To find the pressure that brings the mean nearest-neighbour distance of InP (zinc blende) to 2.5153 Å within 0.0040 Å, a series of PBEsol calculations was run in Quantum ESPRESSO. Calculations are, however, available only at 0, 2, 4 and 6 GPa, so the answer must be drawn from these settings alone.

The calculation at 0 GPa returns 2.5467 Å. It is known that pressure usually brings the atoms closer together. As the result obtained so far is too high, the search moves accordingly to 2 GPa, where the value is 2.5230 Å. Since the previous step fell short, the setting is advanced to 4 GPa, where the result is 2.5020 Å. The available settings do not permit the target to be met. The results for 2 GPa and 4 GPa, which are neighbours, lie on either side of 2.5153 Å, yet each misses it by more than the tolerance. 2 GPa gives the closest value, 2.5230 Å. A straight line between the two results crosses the target at around 2.7 GPa.

The table that follows sets out all of these runs in the sequence in which they were performed.

```
pressure (GPa)  mean nearest-neighbour distance (Å)
0                                            2.5467
2                                            2.5230
4                                            2.5020
```